### Search among crystals of three elements for a target effective hole mass

Candidates: 13 crystals of three elements. Wanted: an effective hole mass of 0.768 mₑ, allowing 0.090 mₑ. Each is calculated in turn with PBEsol in VASP. Minimum direct gap for each candidate, from earlier calculations:

```
candidate	structure	minimum direct gap (eV)
WPb2O5	C2/m	3.079
YTaO4	I4_1/amd	4.364
BiSbSe3	C2	0.608
VAlO4	Cmcm	3.115
RbAuSe	Cmcm	1.946
Cd8Te7Se	Pmm2	0.520
Mg3CdO4	C2/m	2.695
Hf3SiO8	P2/m	2.914
Na2Ta4O11	R-3c	3.606
YInN2	P2_1/m	0.811
MgSiP2	Pna2_1	1.800
ZnSnP2	I-42d	0.817
TaVO5	P2_1/m	1.738
```

Earlier results for crystals of three elements show that those with a larger minimum direct gap mostly have a larger effective hole mass. Used this to choose the next candidate. Started with MgSiP2. Its effective hole mass comes out at 0.441 mₑ. Going to a larger minimum direct gap because the value is too low: Mg3CdO4, minimum direct gap 2.695 eV, result 1.176 mₑ. A straight line through the last two results puts the target at a minimum direct gap of about 2.198 eV. Nearest of those left is RbAuSe, at 1.946 eV, and it gives 0.743 mₑ. This crystal meets the target of 0.768 mₑ. Search ended after three runs.